Using SevenNet 0.13.0 with SevenNet-0+D3(BJ), we go through 11 crystals that contain zirconium, one at a time, to find a maximum zone-centre phonon frequency without LO shift of 793.77 cm⁻¹ within 20.00 cm⁻¹.

From earlier calculations we already know the bulk modulus of each candidate:

| candidate | bulk modulus (GPa) |
|---|---|
| ZrPtSe4 (P2/m) | 60.5 |
| Mg4Zr2SiSnN8 (P1) | 134.0 |
| Ba3ZrHf2O9 (P-3m1) | 165.2 |
| ZrHf4S10 (C2/m) | 45.4 |
| Ba3ZrPb2O9 (P-3m1) | 115.6 |
| Zr3HfS8 (P-43m) | 124.9 |
| ZrHfGe2O8 (I-4) | 220.8 |
| ZrPbI2O2 (P4mm) | 41.8 |
| BaZr2O5 (C2/m) | 116.0 |
| ZrHf2Se4S2 (Cm) | 36.8 |
| BaSrZr2O6 (Fm-3m) | 160.7 |

We let earlier results for crystals that contain zirconium guide the choice. In those, the ones with a higher bulk modulus mostly have a higher maximum zone-centre phonon frequency without LO shift.

For ZrHf2Se4S2, the first candidate, we obtain 294.94 cm⁻¹. Too low. We move to BaSrZr2O6, whose bulk modulus is higher at 160.7 GPa, and get 823.83 cm⁻¹. We need to come down, so we try a lower bulk modulus: Mg4Zr2SiSnN8 at 134.0 GPa, which gives 785.96 cm⁻¹. This crystal is the one we were looking for, and the search stops here.